The target is a density of 6.4 g/cm³ for Te (R-3), with a tolerance of 0.1 g/cm³. The setting varied is the pressure. Each run uses r2SCAN in VASP 6.6.1. Only the settings 0, 0.5, 1 and 2 GPa were available for the runs.

The starting point is 0 GPa. It gives 5.8 g/cm³. The value obtained so far is too low. Since pressure raises the density, the search moves to 1 GPa. This run gives 6.1 g/cm³. A linear estimate from the last two points puts the target near 2.00 GPa. We run at 2 GPa, the closest setting available. The result is 6.4 g/cm³. The tolerance is met, and the search stops after three runs.

For reference, every run from this screening is given below. The rows follow the order of execution.

```
pressure (GPa)  density (g/cm³)
0                           5.8
1                           6.1
2                           6.4
```